The task is to find which of 11 crystals that contain carbon comes to a density of 7.49 g/cm³, allowing 0.30 g/cm³. The candidates are calculated with r2SCAN in VASP, one at a time. The table below lists the known mean atomic mass for each of the candidates.

```
candidate	structure	mean atomic mass (u)
Nb2AlC	R-3m	56
HfV4C3	P6_3/mmc	52
Ti3Nb2C2N3	Imm2	40
HfTi4RuC2N4	C2	46
V2W2BC3	Cm	65
ZrSi3C4	Amm2	28
ZrHfTa2NbC5	Imm2	78
YScC3N6	Cm	23
Si5GeSnC5	Pm	33
Al2TeC	I-42d	48
Hf4CN3	C2/m	96
```

The choice of candidates was guided by a trend seen in earlier results for crystals that contain carbon: those with a higher mean atomic mass mostly have a higher density.

Starting with V2W2BC3, the density comes out as 11.22 g/cm³. Since the result is above the target, a crystal with a lower mean atomic mass is chosen next. This is Ti3Nb2C2N3, whose mean atomic mass is 40 u, and it gives 6.39 g/cm³. The last two results give a straight line. The target lies at a mean atomic mass of about 46 u. Of the candidates left, HfTi4RuC2N4 is closest (46 u). It gives 7.51 g/cm³. This matches the target of 7.49 g/cm³ within the tolerance, so the search among the crystals ends here.